The aim is to find the biaxial strain in the (11-20) plane at which KNbO3 (R3m) reaches a band gap of 4.276 eV, to within 0.030 eV. We use G0W0@HSE06 calculations, run in VASP. The geometries come from an earlier relaxation with r2SCAN. The settings we can compute are limited to -2, -1, 0, +1 and +2 %.

At 0 %, the first run gives 4.138 eV. We are below the target but do not yet know which way to go, so we also run at +1 %. That gives 4.205 eV. The linear estimate from the last two runs is about +2.1 %. The nearest setting we can use is +2 %, and it gives 4.276 eV. This is close enough to the target of 4.276 eV, and the search ends after three runs.